The strain along [11-20] under uniaxial stress at which HfSnPb2O6 (R3m) has the wanted density

The question is which strain along [11-20] under uniaxial stress gives HfSnPb2O6 (R3m) a density of 9.59 g/cm³, to within 0.01 g/cm³. I answered it with PET-MAD-S 1.6 calculations in UPET 0.3.1. Runs are only available at -4.5, -3, -1.5 and 0 %.

First run at 0 %, result 9.53 g/cm³. So far the result is too low. Because stretching a crystal usually lowers its density, the setting moves to -3 %, which gives 9.64 g/cm³. A straight line through the last two runs reaches the target at about -1.6 %. The nearest available setting is -1.5 %, which gives 9.59 g/cm³. That is within the tolerance, so the search stops here.

Every run above is in the table below, in the order it was made.

```
strain (%),density (g/cm³)
0,9.53
-3,9.64
-1.5,9.59
```